**A crystal with the wanted net spin moment per atom among films that contain cobalt**

Among 14 films that contain cobalt, I'm looking for one whose net spin moment per atom comes to 0.54 μB, within 0.06 μB. Method: PBEsol in SIESTA, one candidate per run. From earlier calculations, the density of states near the Fermi level of each candidate is already known:

```
candidate        crystal structure                    film  DOS within 0.2 eV of the Fermi level (states/eV per atom)
CoCu2(311)                fluorite                   6.6 Å                                                        0.9
MnCo(110)                CsCl type                   4.0 Å                                                        1.6
Co5Pd2(110)                      –  9 Å, Pd at the surface                                                        1.1
Fe2Co2NiPt(010)               Amm2                   7.3 Å                                                        1.0
Fe2CoAu(110)                  Pmmm                   8.5 Å                                                        1.0
MnCoP(010)                    Pnma                   6.8 Å                                                        0.7
Fe3Co5W2(010)                    –  10 Å, W at the surface                                                        1.3
Co2Cu(001)                    P2/m                   6.1 Å                                                        1.0
HfFeCo2(110)                     –  9 Å, Fe at the surface                                                        0.9
NaCoO2(010)                   Pmmn                   4.3 Å                                                        0.5
CoSb2O6(100)              P4_2/mnm                   7.0 Å                                                        0.4
Fe2CoNi(001)                  Cmcm                   8.1 Å                                                        0.8
AlFeCoNi(110)                 P4mm                   6.1 Å                                                        0.5
CoNiPt(110)                   I4mm                   5.6 Å                                                        1.4
```

Guide for the choice: in earlier results for films that contain cobalt, those with a higher density of states near the Fermi level mostly also have a larger net spin moment per atom. Candidate 1 is MnCoP(010), with a net spin moment per atom of 0.98 μB. The result is above the target, so the next candidate should have a lower density of states near the Fermi level. CoSb2O6(100) has 0.4 states/eV per atom and comes out at 0.35 μB. That's too low, so next is a crystal with a higher density of states near the Fermi level: NaCoO2(010), at 0.5 states/eV per atom. It gives 0.49 μB. NaCoO2(010) meets the target of 0.54 μB with 0.49 μB, after three runs.